**Selection among crystals that contain gallium by width of the top valence band**

The task is to find, among 12 crystals that contain gallium, one with a width of the top valence band of 1.7 eV ± 0.1 eV. The candidates are calculated one after another with PBEsol in the unnamed plane-wave code. The table below gives the shortest interatomic distance of every candidate, taken from earlier calculations.

| candidate | structure | shortest distance (Å) |
|---|---|---|
| Ga2Se3 | Cc | 2.343 |
| GaAgSe2 | chalcopyrite | 2.426 |
| InGaZnO4 | R3m | 1.914 |
| Ga2O3 | Cmcm | 1.946 |
| LaGaO3 | R-3c | 1.974 |
| Ga2O3 | R-3m | 1.876 |
| GaP | zinc blende | 2.355 |
| Ga2O3 | corundum | 1.931 |
| Ga2O3 | C2/m | 1.839 |
| GaAs | Pm-3n | 2.469 |
| CdGa2Se4 | I-4 | 2.422 |
| GaN | zinc blende | 1.948 |

For crystals that contain gallium, earlier results indicate that a larger shortest interatomic distance mostly goes with a larger width of the top valence band. The search uses this relation.

First, InGaZnO4 is calculated, with a width of the top valence band of 0.5 eV. The result is below the target. The next candidate should have a larger shortest interatomic distance, and Ga2Se3 (shortest interatomic distance 2.343 Å) gives 0.9 eV. A candidate with a larger shortest interatomic distance should bring the value up. The next one is GaAs, whose shortest interatomic distance is 2.469 Å, and it gives 1.7 eV. This matches the target of 1.7 eV within the tolerance. The crystal sought has been found.